## Formation energy of Ta5NbN3 (Cm) as a function of share of N replaced by C

Calculations with MACE-MPA-0, carried out in MACE, are used to find the share of N replaced by C that brings the formation energy of Ta5NbN3 (Cm) to -0.789 eV/atom, within 0.020 eV/atom. The data cover the settings 0, 33.3, 66.7 and 100 % and no others.

The search begins at 66.7 %, with a result of -0.672 eV/atom. Too high, and with only one point the trend is unknown. A run at 0 % gives -0.904 eV/atom. Drawing a straight line through the two latest results puts the target near 33 %. At 33.3 %, the nearest setting, the result is -0.781 eV/atom. That result meets the target of -0.789 eV/atom within the tolerance, so no further runs are needed.